Searching crystals that contain fluorine for a target band gap

Using G0W0@PBE in ABINIT 10.8.3, we calculate the band gap of 13 crystals that contain fluorine one at a time until we find one that reaches 11.59 eV within 0.30 eV. The crystal structures used here had been relaxed beforehand with PBEsol.

As a guide, the following table gives the known mean atomic mass of each candidate.

| candidate | mean atomic mass (u) |
|---|---|
| BaHF (half-Heusler) | 52.4 |
| MgF2 (rutile) | 20.8 |
| CdHF (half-Heusler) | 44.1 |
| PbClF (P4/nmm) | 87.2 |
| ZnF2 (rutile) | 34.5 |
| CsSrF3 (cubic perovskite) | 55.5 |
| AgSbF4 (Cmmm) | 50.9 |
| CsCdF3 (cubic perovskite) | 60.5 |
| CaF2 (fluorite) | 26.0 |
| CsMgF3 (cubic perovskite) | 42.8 |
| RbCdF3 (cubic perovskite) | 51.0 |
| SrPbF4 (P4/mmm) | 61.8 |
| SrHF (half-Heusler) | 35.9 |

Earlier results for crystals that contain fluorine show that those with a higher mean atomic mass mostly have a smaller band gap, and this guides our choice among the candidates.

The search opens with BaHF, whose calculated band gap is 6.31 eV. To raise the result, a candidate with a lower mean atomic mass is selected: CaF2 (26.0 u), giving 10.67 eV. As the last result is too low, we pick MgF2, whose mean atomic mass of 20.8 u is lower, and find 11.40 eV. For MgF2 we obtain 11.40 eV, which meets the target of 11.59 eV, and we stop after three runs.